This section concerns the share of C replaced by S needed for the lattice parameter a of C (R-3m) to reach 2.465 Å, within a tolerance of 0.002 Å. I ran r2SCAN+rVV10 calculations in the unnamed code at successive settings. Calculations can be carried out only at the following settings: 0, 1.92, 3.57 and 6.25 %.

The first run, at 6.25 %, gave 2.486 Å. Starting from an extreme setting gave a value that was too high. With every remaining setting on one side, 1.92 % was tried next, and the result was 2.465 Å. This is close enough to 2.465 Å to fall within the tolerance, so no further runs were needed.